Among 11 crystals of three elements, one with a density of 16.003 g/cm³ within 0.300 g/cm³ is sought. Each candidate is calculated separately using PBEsol in VASP.

Each candidate is listed below with its known mean atomic mass.

```
candidate              mean atomic mass (u)
Mn5Ir2Mo (Amm2)                        94.4
GaBAs2 (P-4m2)                         57.6
Cd2SeS (Pm)                            84.0
TaTlPt (half-Heusler)                 193.5
GaIn6N7 (R3m)                          61.2
HfSi2N4 (P2_1/m)                       41.5
Hf3SnS8 (R-3m)                         75.9
Cd3TeSe2 (Cmc2_1)                     103.8
ZrWN (P3m1)                            96.4
Ta3MoSi2 (Fmm2)                       115.8
NdIO (P4/nmm)                          95.7
```

Among crystals of three elements, a higher mean atomic mass has mostly gone together with a higher density in earlier results, and the choice was made accordingly.

The search begins with Hf3SnS8, which gives 5.608 g/cm³.

Since the value is too low, the next candidate should have a higher mean atomic mass. TaTlPt (193.5 u) is chosen and gives 15.852 g/cm³.

Since the result agrees with 16.003 g/cm³, this crystal is the one that was looked for.